TiCu (P4/nmm): the biaxial strain in the (001) plane that gives a volume per atom of 14.060 Å³ within 0.010 Å³ is sought. Each run uses PBEsol in GPAW 26.7.0. Only 0, +0.75, +1.5 and +2.25 % are open for calculation.

Run 1: 0 %, result 13.872 Å³.

Current result: too low. Because stretching a crystal usually gives it more volume, +1.5 % is the setting to try next. The run gives 14.062 Å³. Close enough to the target of 14.060 Å³. Search finished.